**Setting the volume per atom of ZrTiO4 (I-4m2) through the choice of biaxial strain in the (001) plane**

For ZrTiO4 (I-4m2), which biaxial strain in the (001) plane brings the volume per atom to 13.13 Å³, within 0.01 Å³? Each trial is a PBE calculation in CP2K 2026.2. The available settings are -1, 0, +1 and +2 %. There are no runs at any other setting.

We start at 0 %. That gives 13.21 Å³. Current value: too high. The physics says that stretching a crystal usually gives it more volume, so the next setting is -1 %, and it yields 13.13 Å³. This lies within the tolerance of the target, and the search is done.